Which biaxial strain in the (001) plane gives VCo2MoSi2 (Pmn2_1) a density of 7.306 g/cm³, to within 0.010 g/cm³? This is determined by calculations with PET-MAD-S 1.6 in UPET 0.3.1. The available settings are -1.5, -0.75, 0, +0.75 and +1.5 %, and runs at any other setting are not possible.

The first run, at -0.75 %, gives 7.449 g/cm³. Value too high. The correction follows from the fact that stretching a crystal usually lowers its density, so +0.75 % is run next and gives 7.306 g/cm³. +0.75 % is the answer, with a result of 7.306 g/cm³.